Adjusting biaxial strain in the (0001) plane to set the minimum direct gap of MoS2 (P6_3/mmc)

The aim was a minimum direct gap of 1.611 eV for MoS2 (P6_3/mmc), with a tolerance of 0.010 eV, reached by varying the biaxial strain in the (0001) plane. All runs were done in ABINIT 10.8.3 at the LDA level. The crystal structures had been relaxed with PBE+D3(BJ) before these calculations. Runs were available for -0.5, 0, +0.5 and +1 %, and only for these.

A first run was made at 0 %. It gave 1.699 eV. Since the result was too high and a single run gave no direction, a second run followed at +0.5 %. The result was 1.643 eV.

The straight line through the last two points crossed the target at about +0.79 %. At +1 %, the nearest setting, the result was 1.589 eV. No setting met the tolerance. The target of 1.611 eV lay between the results for the neighbouring settings +0.5 % and +1 %, but neither was close enough. The closest was +1 %, with 1.589 eV, and a straight line between the two results reached the target at about +0.80 %.

The following table records every run in the order it was made.

<table>
<tr><th>strain (%)</th><th>minimum direct gap (eV)</th></tr>
<tr><td>0</td><td>1.699</td></tr>
<tr><td>0.5</td><td>1.643</td></tr>
<tr><td>1</td><td>1.589</td></tr>
</table>